Finding the pressure that gives Na3Y3Se5S (Cm) a target lattice parameter b

Runs with r2SCAN in the unnamed code are used to find the pressure at which the lattice parameter b of Na3Y3Se5S (Cm) equals 12.18 Å within 0.01 Å. Calculations are available only at the following settings: 0, 1, 2 and 4 GPa.

At 0 GPa, the result is 12.31 Å. The value so far is too high. Since pressure usually shortens the lattice parameters, the next run moves to 2 GPa, which gives 12.18 Å. That falls within the tolerance, which ends the search. It took two runs in total.